### In search of the right pressure: the density of ZrHfO4 (Cmmm)

At which pressure does the density of ZrHfO4 (Cmmm) reach 7.595 g/cm³, within 0.020 g/cm³? Calculations with PBEsol in Quantum ESPRESSO are used to answer this question. Calculations are available only at the following settings: 0, 4, 8 and 12 GPa.

The first run, at 0 GPa, gives 7.336 g/cm³. It is well established that pressure raises the density. As the current result was too low, the setting 8 GPa was the sensible next choice, and it returned 7.595 g/cm³. This meets the target within the tolerance, and two runs were needed in all.